Task: find the strain along [1-100] under uniaxial stress at which HfSiC2 (P3m1) has a phonon-limited hole mobility at 300 K across the stress of 37.09 cm²/(V s) ± 2.00 cm²/(V s), using PBEsol in Quantum ESPRESSO. For the mobility, the bands were fitted to HSE06 in VASP, and the electron–phonon couplings come from a GGA in Quantum ESPRESSO. Only -2.4, -1.6, -0.8 and 0 % are available as settings for the runs.

A first calculation at 0 % yields 25.52 cm²/(V s).

Since the first run, at an extreme setting, came out too low, the search can only move in one direction. -1.6 % is next and yields 52.09 cm²/(V s).

From a straight line through the last two points, the target lies at about -0.70 %. At -0.8 %, the nearest available setting, the run gives 38.23 cm²/(V s).

That meets the target 37.09 cm²/(V s) within the tolerance. Search complete after three runs.